**Finding the pressure that gives Si5SnC6 (C2) a chosen volume per atom**

For Si5SnC6 (C2), the volume per atom depends on the pressure. The search seeks a volume per atom of 10.698 Å³, within 0.040 Å³. The calculations use GPAW with r2SCAN. The possible settings are 0, 5, 10, 15 and 20 GPa. Values between them were not calculated.

The first run, at 5 GPa, gives 10.931 Å³. The result so far was too high. Since pressure lowers the volume per atom, the next run used 10 GPa. It gave 10.703 Å³. The value is within the tolerance of the target, so the search stopped.